The aim is to find the biaxial strain in its plane that brings the film height of B2SbN (single layer) to 2.717 Å, to within 0.008 Å. Calculations use LAK in VASP 6.6.1. Only the settings 0, +0.75, +1.5 and +2.25 % are available for runs.

Starting at 0 %, the calculation yields 2.828 Å. Because the first run already sat at one end of the range and came out too high, the search can only move to one side. With +0.75 %, the result is 2.784 Å. The step went the right way but not far enough, so we go on to +2.25 %. It gives 2.700 Å. The target lies between the results at +0.75 % and +2.25 %, so the next run is at +1.5 %. It gives 2.741 Å. Closest to 2.717 Å is +2.25 %, with 2.700 Å, but it still lies outside the tolerance, as does its neighbour in the pair +1.5 % and +2.25 %. The target lies between their results. Drawing a straight line between them, it would be met at about +1.94 %.